Using r2SCAN in VASP, we search for the pressure at which the mean nearest-neighbour distance of NaLaTi2O6 (Fm-3m) equals 2.0777 Å, give or take 0.0010 Å. Calculations are available only at 0, 1.5, 3 and 6 GPa, so the answer has to be one of these settings.

We begin at 3 GPa and obtain 2.0877 Å. With the value too high, the relevant fact is that pressure usually brings the atoms closer together. Accordingly the next run uses 6 GPa, giving 2.0781 Å. This is within the tolerance, so the search ends here.